Using PET-OMAD-S in UPET, we look for the strain along [010] under uniaxial stress that brings the volume per atom of AlGaIn2SbAs3 (Pmm2) to 27.072 Å³, within 0.020 Å³. Keep in mind that the settings are fixed in advance. Only -2, -1, 0, +1 and +2 % can be used.

At +1 %, the first run gives a value of 26.949 Å³.

We know that stretching a crystal usually gives it more volume. With the current value too low, this points to +2 % as the next setting, which gives 27.064 Å³.

This meets the tolerance, and the search finishes.